Which pressure brings the lattice parameter a of ZnAu (CsCl type) to 3.094 Å within 0.004 Å? Runs with r2SCAN in GPAW 26.7.0 answer this. Calculations exist for 0, 4, 8 and 12 GPa and for no other settings.

At 0 GPa, the first run gives 3.157 Å.

So far the result is too high. We know that pressure usually shortens the lattice parameters. This points to 8 GPa, which gives 3.104 Å.

That is closer, but not there yet. Going further, to 12 GPa, gives 3.082 Å.

The search ends without a match. The target of 3.094 Å falls between the results for 8 GPa and 12 GPa, but both miss the tolerance. 8 GPa comes closest, at 3.104 Å. Linear interpolation gives about 9.8 GPa for the target.